Target effective hole mass within crystals that contain germanium

Candidates are calculated one after another until one has an effective hole mass of 0.46 mₑ, within 0.07 mₑ. The pool holds 15 crystals that contain germanium. The method is TPSS in VASP. The following table shows the band gap for each candidate. The values come from earlier calculations.

```
candidate         structure  band gap (eV)
NaGeI3     cubic perovskite            0.5
GeC7                     Cm            1.3
KGeI3      cubic perovskite            0.6
KGeSb                P6_3mc            0.4
SiGe2SnO8              Imm2            1.6
GeC                     R3m            1.9
GeC                wurtzite            2.4
Si4GePbN8               R3m            0.9
Ge3C5                    Cm            0.8
RbGeI3     cubic perovskite            0.6
TlGeI3     cubic perovskite            0.5
ZnGeO3                  R3c            1.5
Si2GeN4                 R3m            2.7
HfGeO4                 Cmmm            1.6
HfSi4GeN8               R3m            1.6
```

This search draws on earlier results for crystals that contain germanium. In those, the effective hole mass was mostly larger when the band gap was larger. The next candidate is chosen accordingly.

1. Candidate one is GeC7. The calculated value is 0.55 mₑ.
2. The target is lower. Hence Si4GePbN8 is tried, whose band gap is smaller at 0.9 eV. Its value is 0.96 mₑ.
3. The step to Si4GePbN8 went the wrong way. The rule of thumb does not always hold. The band gap is one factor among others. Since the result is above the target, we pick a crystal with a smaller band gap, namely KGeSb (0.4 eV). It gives 0.28 mₑ.
4. This is below the target. The next candidate should have a larger band gap. The choice is KGeI3 (0.6 eV), which gives 0.05 mₑ.
5. The calculation for KGeI3 did not bring the target closer. Clearly the band gap does not decide alone. The search continues. A result that is too low calls for a larger band gap. The candidate Ge3C5 has 0.8 eV. It yields 0.41 mₑ.

This crystal is the one that was looked for.